### Search over share of Pb replaced by Ag for a given gap between filled and empty levels of PbO (P4/nmm)

Using VASP with HSE06+D3(BJ), a series of runs is made to locate the share of Pb replaced by Ag at which the gap between filled and empty levels of PbO (P4/nmm) matches 1.460 eV to within 0.040 eV. The geometries used here are not relaxed with the same method as the properties. They come from an earlier relaxation with r2SCAN+D3(BJ). It should be borne in mind that the workflow permits runs at 0, 6.25, 12.5 and 25 % alone.

Run one is made at 6.25 % and gives 1.595 eV.

The value is too high. With only one point there is no indication of direction, so a second run follows at 12.5 %, giving 1.487 eV. This is within tolerance of the target, so the search ends here.